At which thickness of a film with (10-10) faces does the minimum direct gap of CdS (wurtzite) reach 1.650 eV, within 0.020 eV? We answer this with PBE+D3 calculations in PySCF 2.15.1. The structures used here had already been relaxed with another method, PBE. Only 7.3, 10.9, 14.5 and 18.2 Å can be chosen as settings for a run.

At 18.2 Å, the starting point, the result is 1.299 eV. The first run used a setting at one end of the range, and its value came out too low. That leaves only settings on one side, so the next run uses 10.9 Å, which gives 1.476 eV. The direction was right, the step too short. At 7.3 Å, further on, the result is 1.662 eV. With this, we are within the tolerance of the target, and no further runs are needed.